The pressure is sought at which Co2NiGe6 (P-3m1) has a volume per atom of 13.355 Å³, with a tolerance of 0.050 Å³. Calculations with LDA in VASP decide the question. Only the settings 0, 3, 6, 9 and 12 GPa can be computed.

The search begins at 6 GPa, where the value obtained is 13.802 Å³. Present result: too high. Relevant relation: pressure lowers the volume per atom. Next setting: 12 GPa. Result at 12 GPa: 13.367 Å³. The result lies within the tolerance, so the search ends here.